The search concerns which of 12 elemental crystals has a longitudinal speed of sound of 4.369 km/s to within 0.500 km/s. Candidates are evaluated one by one using LDA in GPAW 26.7.0. Below, the candidates are given with the mean nearest-neighbour distance known from earlier calculations.

```
candidate  structure  mean nearest-neighbour distance (Å)
Zr            P6/mmm                               2.9162
Ge           diamond                               2.4384
Mn               fcc                               2.4265
Ti            P6/mmm                               2.6354
Ir               fcc                               2.6905
Ti               fcc                               2.8263
C            diamond                               1.5295
Re               fcc                               2.7248
Al               fcc                               2.8186
Ag               fcc                               2.8294
C             I4/mmm                               1.5065
Si           diamond                               2.3410
```

In previous results for elemental crystals, the mean nearest-neighbour distance and the longitudinal speed of sound tend to move in opposite directions, so a larger mean nearest-neighbour distance is taken to indicate a lower longitudinal speed of sound when candidates are selected.

1. The first candidate, Ge, yields a longitudinal speed of sound of 5.096 km/s.
2. As the result is too high, Ir is calculated next, its mean nearest-neighbour distance of 2.6905 Å being larger. It yields 5.662 km/s.
3. Against the rule of thumb, Ir gives a value further from the target. The mean nearest-neighbour distance is therefore not the only relevant factor, and further candidates are examined. As the result is too high, Ti (fcc) is calculated next, its mean nearest-neighbour distance of 2.8263 Å being larger. It yields 5.815 km/s.
4. The value obtained for Ti (fcc) does not follow the expected trend, suggesting that factors other than mean nearest-neighbour distance play a role. Further candidates are calculated. As the result is too high, Zr is calculated next, its mean nearest-neighbour distance of 2.9162 Å being larger. It yields 4.852 km/s.

The target of 4.369 km/s is thus met by this crystal, and no further candidates were examined.